**NiAuSn8 (C222): finding the biaxial strain in the (100) plane that gives the wanted mean nearest-neighbour distance**

At what biaxial strain in the (100) plane does the mean nearest-neighbour distance of NiAuSn8 (C222) reach 2.7229 Å, within 0.0020 Å? We answer this with PBEsol calculations in VASP 6.6.1. The calculations can be done at -2.4, -1.2, 0, +1.2 and +2.4 %. No other settings are available.

We start at 0 %. The result is 2.7131 Å.

The last value was too low. Since stretching a crystal usually moves its atoms apart, the right move is toward +1.2 %. The result there is 2.7229 Å. That falls within the tolerance. We are done after two runs.